A target maximum zone-centre phonon frequency without LO shift among crystals that contain tellurium

We seek, among 16 crystals that contain tellurium, a crystal whose maximum zone-centre phonon frequency without LO shift is 204.2 cm⁻¹, to within 9.0 cm⁻¹. Candidates are calculated one after another with Stillinger-Weber in LAMMPS 22 Jul 2025.

The mean nearest-neighbour distance of each candidate has been calculated before. The table that follows reports these results.

```
candidate           mean nearest-neighbour distance (Å)
Hg4TeSeS2 (Cm)                                   2.5806
Zn4TeSe2S (Pmm2)                                 2.4575
Zn5Te2Se3 (Imm2)                                 2.4951
Zn2Cd2TeSe3 (Pmm2)                               2.5369
Hg2TeSe (P-4m2)                                  2.6857
Cd5Hg2TeS6 (R3m)                                 2.5435
Cd3Hg2Te5 (R3m)                                  2.8009
Cd3HgTeS3 (Cm)                                   2.5632
Hg6Te4SeS (C222)                                 2.6844
Zn5Te2S3 (R3m)                                   2.4249
Cd4Te2SeS (R3m)                                  2.6431
Zn3TeS2 (I-4m2)                                  2.4202
Cd6Te3Se2S (Pm)                                  2.6400
Zn5Te2SeS2 (R3m)                                 2.4522
Hg4TeS3 (P-4m2)                                  2.5731
Cd4Te2SeS (Cm)                                   2.6433
```

Among crystals that contain tellurium, a larger mean nearest-neighbour distance has in earlier results mostly gone together with a lower maximum zone-centre phonon frequency without LO shift. The search draws on this tendency.

Starting with Zn5Te2S3, we obtain 441.9 cm⁻¹. This is too high, so a crystal with a larger mean nearest-neighbour distance comes next. It is Cd3Hg2Te5, with a mean nearest-neighbour distance of 2.8009 Å, and it gives 202.3 cm⁻¹. This meets the target of 204.2 cm⁻¹ within the tolerance. The crystal sought has been found after two runs.